**Screening crystals of space group C2/m for a given longitudinal speed of sound**

We have 15 crystals of space group C2/m and want one with a longitudinal speed of sound of 5.995 km/s, give or take 0.200 km/s. The longitudinal speed of sound is calculated with SevenNet-0, using SevenNet, for one crystal at a time. From earlier calculations we already know the volume per atom of every candidate. These values are collected in the following table.

```
candidate    volume per atom (Å³)
Mg5HgO6                     10.63
TaNbRuO6                    11.78
Hf2NbGeO8                   10.88
Co3NiCu2                    11.29
Sr4GeSnO8                   14.36
TaNb3C2N2                   11.22
AgAu3Pd2                    17.15
Hf2NbWC4                    11.67
Ni2PdPt                     13.48
LuAg2RuO4                   14.46
Y3Ga2Ir2Sb2                 21.43
Ta2SO4                      21.29
Bi4AsIO4                    20.57
Si2GeSnO8                    9.53
Ti2SiGeO8                    9.78
```

Earlier results for crystals of space group C2/m suggest a trend: a larger volume per atom usually comes with a lower longitudinal speed of sound. The choice of candidates follows this trend.

The first candidate is Ti2SiGeO8, and its longitudinal speed of sound comes out as 8.992 km/s. To bring the result down, we pick a crystal with a larger volume per atom, namely AgAu3Pd2 at 17.15 Å³. The calculation gives 3.306 km/s. A linear estimate from the last two results points to a volume per atom near 13.66 Å³. The closest remaining candidate is Ni2PdPt (13.48 Å³), which gives 4.742 km/s. Drawing a straight line through the two latest results, we expect the target at a volume per atom of about 10.28 Å³. We take Mg5HgO6, at 10.63 Å³, and obtain 6.442 km/s. The linear estimate gives a volume per atom of about 11.38 Å³. The nearest candidate left is Co3NiCu2, whose volume per atom is 11.29 Å³, and its result is 5.285 km/s. Too low. We therefore choose Hf2NbGeO8, with a smaller volume per atom of 10.88 Å³, and obtain 6.146 km/s. That is within the tolerance, so this crystal is the one we wanted.